### The Young's modulus across crystals of four elements and the crystal closest to a target

Out of 15 crystals of four elements, we want the one with a Young's modulus of 164 GPa, within 20 GPa. Candidates are calculated in turn with PET-OMAD-S, using UPET.

The table shows the mean nearest-neighbour distance of every candidate, taken from earlier calculations.

| candidate | mean nearest-neighbour distance (Å) |
|---|---|
| AlGa2InSb4 (Pmm2) | 2.677 |
| ScHfNi4Si4 (Cmmm) | 2.373 |
| SrHfSb2Te2 (P4mm) | 3.044 |
| LaLuV2O8 (I-4m2) | 1.821 |
| Mg6TeSe3S2 (C2) | 2.510 |
| GaInSbN (Pm) | 2.163 |
| CdHgTeS (Pmm2) | 2.622 |
| NaMg2AlTe4 (I-42m) | 2.713 |
| Be3Cd3Se2S4 (P3m1) | 2.257 |
| ScInSi2O7 (C2) | 1.719 |
| Mg2ZnCdTe4 (P1) | 2.713 |
| TaNb4CN4 (Amm2) | 2.213 |
| NbVCN (P3m1) | 2.124 |
| Ti3Nb2CN4 (R3m) | 2.134 |
| InB7As3P5 (Cm) | 2.006 |

We can use what is known for crystals of four elements. In earlier results, those with a larger mean nearest-neighbour distance mostly had a lower Young's modulus, so that is how we pick.

Starting with GaInSbN, we get 37 GPa. Too low, which points to a smaller mean nearest-neighbour distance. LaLuV2O8, at 1.821 Å, gives 110 GPa. Too low. We move to a smaller mean nearest-neighbour distance and take ScInSi2O7, with 1.719 Å, which gives 172 GPa. That is close enough to 164 GPa. This crystal is the answer, and the search took three runs.